# Using the biaxial strain in the (0001) plane to bring the minimum direct gap of Ba2CuClO2 (R-3m) to a wanted value

Problem: at which biaxial strain in the (0001) plane does the minimum direct gap of Ba2CuClO2 (R-3m) reach 2.812 eV, within 0.010 eV? We answer this with LAK calculations in VASP. All geometries come from an earlier relaxation with PBEsol. Calculations are available only at the following settings: -2, -1, 0, +1 and +2 %.

At 0 %, the first result is 2.717 eV. The value is too low, but one result does not show the direction. A second run at +1 % gives 2.669 eV. From a linear estimate based on the last two results, the target lies near -2.0 %. At -2 %, the closest setting, the result is 2.819 eV. Since this result is within the tolerance of the target, no further run is needed.